## Finding the biaxial strain in the (0001) plane that gives Mo2TeSeS2 (P3m1) a chosen mean nearest-neighbour distance

For Mo2TeSeS2 (P3m1), the question is which biaxial strain in the (0001) plane brings the mean nearest-neighbour distance to 2.475 Å within 0.001 Å. Calculations with r2SCAN+D3(BJ) in VASP were used to find out. In practice, runs were possible at the following settings and no others: -3, -2, -1 and 0 %.

At 0 %, the first calculation gives 2.482 Å.

It is known that stretching a crystal usually moves its atoms apart. As the result up to this point was too high, this pointed towards -1 %, which gave 2.475 Å.

This lies close enough to the target of 2.475 Å, and the search was therefore stopped after two runs.